The aim is to find, among 15 crystals that contain cobalt, one with a density of 8.293 g/cm³, within 0.030 g/cm³. Candidates are calculated one by one with MEAM in LAMMPS 22 Jul 2025.

Known mean atomic mass of the candidates:

| candidate | structure | mean atomic mass (u) |
|---|---|---|
| MnFe4Co3 | Pm | 56.9 |
| MnCo2Ni | Pmma | 57.9 |
| Mn2Fe4CoNi | Pmmm | 56.4 |
| FeCo | Imma | 57.4 |
| MnCo | CsCl type | 56.9 |
| FeCo3 | P-3m1 | 58.2 |
| Fe4CoNi | Amm2 | 56.8 |
| FeCoNi6 | P4/mmm | 58.4 |
| Al2CoNi | Pmma | 42.9 |
| Co2Ni3 | Immm | 58.8 |
| Fe5Co | Cmmm | 56.4 |
| FeCo3 | Fm-3m | 58.2 |
| MnFe3CoNi3 | Pmm2 | 57.2 |
| Fe2Co2Ni | C2/m | 57.6 |
| FeCo8Ni3 | P-31m | 58.6 |

Among crystals that contain cobalt, a higher mean atomic mass has mostly gone with a higher density in earlier results. The choice follows this trend.

1. FeCo3 (P-3m1) comes first. Its density is 8.597 g/cm³.
2. Too high. Next comes Mn2Fe4CoNi, with a lower mean atomic mass of 56.4 u. Result: 8.018 g/cm³.
3. By a straight line through the two latest results, the target lies near a mean atomic mass of 57.3 u. MnFe3CoNi3, at 57.2 u, is nearest and gives 8.273 g/cm³.

The result lies within the tolerance, so this is the crystal being sought.